For 11 crystals of space group P4/mmm that contain germanium, the question is which one has a net spin moment per atom of 0.145 μB, give or take 0.020 μB. The net spin moment per atom of each candidate is calculated in turn with PBEsol in the unnamed code. Earlier calculations give the volume per atom for every candidate, as listed here.

| candidate | volume per atom (Å³) |
|---|---|
| Ru2Ge3SnO9 | 11.945 |
| ZrVGe2 | 17.725 |
| Co2SiGe | 11.204 |
| FeNi2Ge | 11.173 |
| Co5Si3Ge2 | 11.047 |
| Al2Co9Ge | 10.964 |
| TaRu2Ge | 14.531 |
| HfVGe2 | 17.524 |
| VZn2Ge | 13.711 |
| CoNiGe2 | 12.200 |
| FeGe2 | 14.104 |

Among crystals of space group P4/mmm that contain germanium, a larger volume per atom has mostly gone with a smaller net spin moment per atom in earlier results, and the search uses this as a guide.

The first candidate is Al2Co9Ge, and its net spin moment per atom comes out as 0.895 μB.

With the result too high, ZrVGe2 follows, having a larger volume per atom of 17.725 Å³. It gives 0.122 μB.

By a linear estimate from the last two results, the target corresponds to a volume per atom of about 17.524 Å³. Among those left, HfVGe2 is nearest with 17.524 Å³. It gives 0.147 μB.

The search ends here, since this crystal meets the target of 0.145 μB.